This section determines the share of Br replaced by Cl required for Cs2CdPbBr6 (P4/mmm) to reach a band gap of 0.54 eV within 0.01 eV. All runs were performed in VASP at the PBEsol level. The runs are restricted to the settings 0, 16.7, 50, 83.3 and 100 %.

The first run, at 16.7 %, gave 0.57 eV.

A value above the target was obtained, and one run alone gives no direction, so 0 % was tried next, with the result 0.54 eV.

The required value of 0.54 eV is reproduced within the tolerance. No further settings were tried.